### Determination of the strain along [1-100] under uniaxial stress required for a target transverse strain in Al2CS (R3m)

For Al2CS (R3m), the strain along [1-100] under uniaxial stress required to bring the transverse strain to 0.162 %, within 0.020 %, was established by a series of PBE calculations with GPAW 26.7.0. The available settings are restricted to -1, -0.5, +0.5 and +1 %.

A value of -0.220 % resulted from the initial run at +1 %.

The value obtained so far was too low. Since a crystal that is stretched in one direction usually shrinks across it, the search moved to -0.5 %, which gave 0.113 %.

The direction of the last step was correct, but a larger change was needed. At -1 %, a value of 0.228 % was found.

Although the target of 0.162 % is bracketed by the results for the neighbouring settings -1 % and -0.5 %, both deviate from it by more than the tolerance. The best agreement is found for -0.5 %, with 0.113 %. By linear interpolation, the target would be reached at roughly -0.71 %.